Calculations with PET-OMat-S in UPET 0.3.1 are used to find the pressure that gives TaNb3AsP3 (Cm) a lattice parameter b of 3.2848 Å, with a tolerance of 0.0040 Å. Runs are available at 0, 5, 10, 15 and 20 GPa and at no intermediate or further settings.

At 0 GPa, the first calculation gives 3.3744 Å. So far the result is too high. From physics, pressure usually shortens the lattice parameters. Accordingly, 5 GPa was run next, and it gave 3.3488 Å. The last step did not go far enough, although the direction was correct. The run at 10 GPa gives 3.3261 Å. Drawing a straight line through the last two points puts the target near 19.1 GPa. The run at 20 GPa, the nearest available setting, gives 3.2874 Å. The result is within the tolerance, which ends the search. In total, four runs were needed.